The task is to find the share of Pt replaced by Ag at which Pt (fcc) has a density of states near the Fermi level of 0.721 states/eV per atom, to within 0.030 states/eV per atom. Calculations with PBE, performed in GPAW, provide the answer. Each run must use one of the following settings: 25, 50, 75 and 100 %.

We begin at 100 % and obtain 0.301 states/eV per atom. An extreme setting was tried first. Its result falls short of the target, which leaves settings on one side only. Next: 75 %, with 0.319 states/eV per atom.

Since the previous step did not go far enough, the search continues at 25 %, with the result 0.928 states/eV per atom. The last two runs suggest, by a linear estimate, a setting of about 42 %. The closest one available is 50 %, and it yields 0.702 states/eV per atom. The result falls within the tolerance, and the search stops after four runs.